Among 10 crystals of space group Fm-3m that contain molybdenum, one is sought whose linear thermal expansion coefficient at 300 K lies within 0.1 ×10⁻⁶/K of 8.2 ×10⁻⁶/K. Candidates are calculated one after the other, using PET-OMAD-S in UPET.

The table lists the shear modulus of each candidate, taken from earlier calculations.

| candidate | shear modulus (GPa) |
|---|---|
| Ta3Mo | 35 |
| WMo3 | 99 |
| TaMo3 | 84 |
| CrMo3 | 88 |
| Nb3Mo | 37 |
| VMo3 | 83 |
| V3Mo | 25 |
| W3Mo | 113 |
| NbMo3 | 82 |
| Cr3Mo | 92 |

The choice is guided by earlier results for crystals of space group Fm-3m that contain molybdenum. In these, a higher shear modulus mostly comes with a smaller linear thermal expansion coefficient at 300 K. The first candidate is CrMo3. Its linear thermal expansion coefficient at 300 K comes out at 5.6 ×10⁻⁶/K. Too low. V3Mo is chosen next for its lower shear modulus of 25 GPa. The result is 8.2 ×10⁻⁶/K. That is close enough to 8.2 ×10⁻⁶/K. This crystal is the one looked for.